## Finding the right share of Cd replaced by Zn for a chosen band gap in CdS (zinc blende)

Calculations with WC, run in SIESTA 5.4.2, are used here to find the share of Cd replaced by Zn that brings the band gap of CdS (zinc blende) to 1.183 eV within 0.060 eV. These values rest on structures that had already been relaxed with a different method, PBEsol. The search is confined to 0, 25, 50, 75 and 100 %, as these are the only settings at which runs can be made.

The first run, at 100 %, gives 2.373 eV. With the first run at a limit of the range and its value too high, the remaining candidates all lie on one side. Trying 50 % next gives 1.575 eV. Going by a straight line through the last two runs, the target should be near 25 %. The nearest setting, 25 %, produces 1.409 eV. Heading the right way but not yet there, the next calculation goes on to 0 %. It returns 1.210 eV. With that, the target of 1.183 eV is met within the tolerance after four runs.

Laid out in order, the runs described above look like this.

```
share replaced (%)  band gap (eV)
100                         2.373
50                          1.575
25                          1.409
0                           1.210
```